**Search over pressure for a chosen lattice parameter c of NbN (NiAs type)**

We want the pressure at which NbN (NiAs type) has a lattice parameter c of 5.593 Å, to within 0.003 Å. To find it we run RPBE in VASP 6.6.1 at several settings. Runs are possible only at 0, 4, 8 and 12 GPa.

Our first setting is 0 GPa. It gives 5.639 Å. The value so far is too high. Since pressure usually shortens the lattice parameters, the next setting to try is 4 GPa, which gives 5.615 Å.

Drawing a straight line through the last two points puts the target near 7.7 GPa. So we go to 8 GPa, which gives 5.592 Å. That meets the target of 5.593 Å within the tolerance, so no further runs are needed.

The runs described above are listed below in the order in which they were made.

```
pressure (GPa)  c (Å)
0               5.639
4               5.615
8               5.592
```